## Identifying a crystal with a target ionisation energy among films that contain antimony

Which of 13 films that contain antimony has an ionisation energy of 5.39 eV, within 0.04 eV? We calculated the ionisation energy with LAK in VASP, one candidate at a time. All structures used here were relaxed beforehand with PBE.

As a starting point, the table below lists the band gap of each candidate as obtained in earlier calculations.

\begin{tabular}{lrrr}
\hline
candidate & crystal structure & film & band gap (eV) \\
\hline
Al2GaSb3(11-20) & P3m1 & 8.8 Å & 1.081 \\
Al2GaSb2As(11-20) & P3m1 & 8.6 Å & 1.210 \\
LaSbSe2O(100) & P4/nmm & 8.1 Å & 1.142 \\
ZnSb(100) & Pbca & 9.4 Å & 1.123 \\
BiSb(11-20) & R3m & 11.2 Å & 0.285 \\
Al2SbAs(11-20) & R3m & 6.3 Å & 0.423 \\
In5Sb3As2(100) & I-4m2 & 4.6 Å & 1.155 \\
Al4SbAsP2(010) & Cm & 10.1 Å & 1.219 \\
Al3Ga3Bi2SbAs3(010) & Cm & 19.2 Å & 0.606 \\
AlSb(110) & zinc blende & 13.2 Å & 1.087 \\
In3Sb2As(100) & I-4m2 & 9.2 Å & 0.903 \\
Al2SbP(11-20) & R3m & 4.1 Å & 2.225 \\
InSb(10-10) & wurtzite & 8.1 Å & 0.997 \\
\hline
\end{tabular}

Among films that contain antimony, a larger band gap has mostly been found together with a higher ionisation energy in earlier results, and the selection of candidates was guided accordingly.

The calculation for AlSb(110), taken first, gives 5.02 eV. With the value below the target, the search moved to Al4SbAsP2(010), a crystal with a larger band gap (1.219 eV), which gives 5.50 eV. Fitting a straight line to the last two points, the target corresponds to a band gap near 1.189 eV. Al2GaSb2As(11-20), at 1.210 eV, is the nearest candidate left and yields 5.08 eV. With the target set at 5.39 eV, the search did not yield a matching crystal. The rule applied throughout, together with the results obtained, constrains the band gap of the wanted crystal to lie between 1.210 eV and 1.219 eV. None of the candidates not yet examined falls in this window, and the best approximation remains Al4SbAsP2(010), with 5.50 eV.